Among 14 crystals of space group P3_221, which one has a density of 5.9 g/cm³, within 0.2 g/cm³? To answer this, we calculate the density with PBE in the unnamed plane-wave code, one candidate after another. We already know the mean atomic mass of all candidates. It is listed below.

```
candidate	mean atomic mass (u)
B	10.81
BaW	160.59
InC2	46.28
C	12.01
Si	28.09
Ge	72.63
Sb	121.76
Ba2H	91.89
RbBr	82.69
SiO2	20.03
ZnS	48.72
SnO2	50.24
SiC	20.05
SrMo	91.78
```

Earlier results suggest a rule that holds for crystals of space group P3_221. Where the mean atomic mass is higher, the density is mostly higher as well. We follow this rule in choosing candidates. First, C is calculated. Its density is 3.1 g/cm³. This is too low. The next candidate should have a higher mean atomic mass. We take Ge, with a mean atomic mass of 72.63 u. It gives 6.0 g/cm³. The search is complete after two runs. This is the crystal sought.